The search concerns 8 crystals that contain gallium. The aim is to find one with an elastic constant C11 of 189.16 GPa ± 7.00 GPa, calculating the candidates one at a time with SevenNet-l3i5 in SevenNet 0.13.0. Values of the formation energy from earlier calculations are given below for all candidates.

<table>
<tr><th>candidate</th><th>formation energy (eV/atom)</th></tr>
<tr><td>Sc2AlGaO6 (P-6m2)</td><td>-2.973</td></tr>
<tr><td>ScGa2InO6 (P-3m1)</td><td>-2.203</td></tr>
<tr><td>GaNiCuAg (F-43m)</td><td>-0.054</td></tr>
<tr><td>ScGa2InSe6 (P-3m1)</td><td>-0.746</td></tr>
<tr><td>Ga3InCu4O8 (P-3m1)</td><td>-1.251</td></tr>
<tr><td>ScGa2InS6 (P-3m1)</td><td>-0.800</td></tr>
<tr><td>Al3Ga2In2P7 (I-4m2)</td><td>-0.459</td></tr>
<tr><td>YGaCu2S4 (I-4)</td><td>-0.870</td></tr>
</table>

The choice is guided by earlier results for crystals that contain gallium. In these, a higher formation energy mostly accompanies a lower elastic constant C11. The first candidate is ScGa2InO6. Its elastic constant C11 comes out as 259.78 GPa. This is too high, so a crystal with a higher formation energy is next: Ga3InCu4O8, with -1.251 eV/atom. It gives 192.07 GPa. This is the crystal sought. The search ends after two runs.